Which of 9 crystals of three elements has an effective hole mass of 0.260 mₑ, within 0.030 mₑ? We answer this by calculating one candidate at a time with HSE06 in the unnamed plane-wave code. The following table gives, for each candidate, the band gap as found in earlier calculations.

\begin{tabular}{lrr}
\hline
candidate & structure & band gap (eV) \\
\hline
CaGeO3 & cubic perovskite & 2.811 \\
Ba4CaO5 & I4/m & 3.521 \\
ScAgO2 & R-3m & 3.541 \\
ZnHgSe2 & Cm & 0.900 \\
ZnWN2 & P6\_3/mmc & 0.913 \\
AlAgS2 & P3m1 & 2.842 \\
LaCuO2 & R-3m & 3.868 \\
MgSiAs2 & I-42d & 1.815 \\
MgBeC & half-Heusler & 1.664 \\
\hline
\end{tabular}

For crystals of three elements, earlier results indicate that the effective hole mass is mostly larger when the band gap is larger. The next candidate is chosen with this in mind. For ScAgO2, the first candidate, the effective hole mass is 0.716 mₑ. Since we are above the target, we move to a smaller band gap. AlAgS2, at 2.842 eV, gives 0.668 mₑ. We are above the target and go to a smaller band gap: the calculation for MgSiAs2, with a band gap of 1.815 eV, yields 0.257 mₑ. That meets the target of 0.260 mₑ, so the search stops with this crystal.